The thickness of a film with (110) faces at which the density of states near the Fermi level of AlCo (CsCl type) attains 0.496 states/eV per atom, within 0.007 states/eV per atom, was located by means of PBE calculations in CP2K. Runs are available at 6, 10.1, 14.1 and 18.1 Å and at no other settings.

At 6 Å, the initial run gave a value of 0.898 states/eV per atom. An extreme setting was used for the first run, and its value exceeded the target. The remaining candidates therefore all lay to one side of it. Moving to 10.1 Å gave 0.614 states/eV per atom.

The change was in the correct direction but insufficient, and we therefore proceeded to 14.1 Å, which yielded 0.515 states/eV per atom. Since the step did not go far enough, the next point was taken beyond it, at 18.1 Å, giving 0.498 states/eV per atom. With this value inside the tolerance, the search was concluded.